Here is how I searched 10 films with (111) faces for a work function of 5.098 eV, within 0.050 eV. The runs used r2SCAN in the unnamed plane-wave code, one candidate at a time.

Here is the mean nearest-neighbour distance of each candidate from earlier calculations.

```
candidate       crystal structure                     film  mean nearest-neighbour distance (Å)
CoSi2(111)               fluorite                   15.3 Å                                2.288
Ir(111)                       fcc                    6.6 Å                                2.665
HfRh3(111)             Cu3Au type                    4.5 Å                                2.635
InPt3(111)             Cu3Au type                    4.6 Å                                2.755
LiAl3(111)             Cu3Au type                   16.3 Å                                2.789
GdScPt6(111)                    –   9 Å, Sc at the surface                                2.813
Th2Sn3Pb3(111)                  –  11 Å, Sn at the surface                                3.225
Cu9Au5Pd6(111)                  –  11 Å, Pd at the surface                                2.610
Sn(111)                       fcc                   13.9 Å                                3.236
W(111)                        bcc                    5.5 Å                                2.537
```

I chose by mean nearest-neighbour distance. In earlier results for films with (111) faces, crystals with a larger mean nearest-neighbour distance mostly have a smaller work function.

I started with Th2Sn3Pb3(111), which gave 3.826 eV. Too low. Next was Cu9Au5Pd6(111), with a smaller mean nearest-neighbour distance of 2.610 Å. The result was 5.103 eV. This one fits, so I stopped here.